# Which share of Hf replaced by Zr brings the lattice parameter a of HfO2 (P4_2/nmc) to a set value?

The task is to find the share of Hf replaced by Zr at which HfO2 (P4_2/nmc) has a lattice parameter a of 3.5724 Å, within 0.0010 Å. Calculations with PET-OMAD-S in UPET 0.3.1 provide the answer. You can run the calculation only at 0, 25, 50, 75 and 100 %.

You start at 25 % and obtain 3.5625 Å. That is too low, and one run does not show which way to go, so the second run uses 50 %. It gives 3.5695 Å. That step helps but falls short, so you go on to 100 %, which yields 3.5829 Å. You now know the target lies between 50 % and 100 %. A run at 75 % gives 3.5762 Å. No setting reaches the target of 3.5724 Å. The neighbouring settings 50 % and 75 % give results on either side of it, but neither lies within the tolerance. The closer one is 50 %, with 3.5695 Å. A straight line between the two results crosses the target at about 61 %.

For reference, the table below repeats each run from this section in the order in which it was performed.

```
share replaced (%)	a (Å)
25	3.5625
50	3.5695
100	3.5829
75	3.5762
```